# Finding the biaxial strain in the (001) plane at which ZrHfTi2Si8 (Cm) reaches a target mean nearest-neighbour distance

Target: a mean nearest-neighbour distance of 2.5546 Å for ZrHfTi2Si8 (Cm), with a tolerance of 0.0020 Å. We vary the biaxial strain in the (001) plane and calculate each case with PET-OMAD-S in UPET 0.3.1. The available runs are at 0, +0.8, +1.6 and +2.4 % only.

At 0 % the result is 2.5243 Å. So far the result is too low. The physics helps here: stretching a crystal usually moves its atoms apart. Following that, we run +0.8 % and obtain 2.5398 Å.

The linear estimate from the last two runs is about +1.56 %. The nearest setting we can use is +1.6 %: 2.5553 Å. This is close enough to 2.5546 Å, within the tolerance. The search ends after three runs.